## The surface energy of films that contain indium and the search for a target value

The aim is to find which of 11 films that contain indium has a surface energy of 0.718 J/m², within 0.050 J/m². The surface energy is calculated for one candidate at a time, with r2SCAN in the unnamed plane-wave code. The mean nearest-neighbour distance of each candidate is known from earlier calculations. The following table lists these values.

```
candidate,crystal structure,film,mean nearest-neighbour distance (Å)
In3AsP2(010),Imm2,18.9 Å,2.559
InTlS2(100),I4/mcm,3.9 Å,2.679
GaIn4As5(100),Imm2,8.6 Å,2.554
ScInO3(11-20),R3c,10.8 Å,2.050
In2Ge2O7(110),C2/m,10.5 Å,1.820
InN(10-10),wurtzite,15.3 Å,2.122
MnInCu4(10-10),P6_3mc,12.7 Å,2.535
Ta4InTe4Se4(001),F-43m,16.8 Å,2.608
InP(110),zinc blende,22.8 Å,2.545
GaInAs2(11-20),P3m1,10.3 Å,2.488
LaInCu2O4(010),C2/m,5.5 Å,1.901
```

For films that contain indium, earlier results link mean nearest-neighbour distance and surface energy. Those with a larger mean nearest-neighbour distance mostly have a lower surface energy. This relation guides the choice.

1. The first calculation is for ScInO3(11-20). It yields a surface energy of 1.559 J/m².
2. The result is above the target. The next candidate, In3AsP2(010), has a larger mean nearest-neighbour distance of 2.559 Å and gives 0.716 J/m².

The target was 0.718 J/m², and this result lies within the tolerance. This crystal is therefore the one that was sought.